## Adjusting share of O replaced by N to reach a target maximum gap near the Fermi level in SnSiO4 (Cmmm)

This search looks for the share of O replaced by N that brings the maximum gap near the Fermi level of SnSiO4 (Cmmm) to 1.805 eV within 0.060 eV. All runs use r2SCAN in the unnamed code. We can run the calculations at 0, 3.12, 6.25 and 12.5 %, and at no other settings.

Starting at 3.12 %, the calculation gives 2.191 eV. That is too high, and one run does not show which way to go, so a second run follows at 0 %. It gives 3.022 eV. Next comes 12.5 %, on the other side, because the last step moved away from the target. The result is 1.845 eV. Here the result falls within the tolerance around the target 1.805 eV, and the search ends.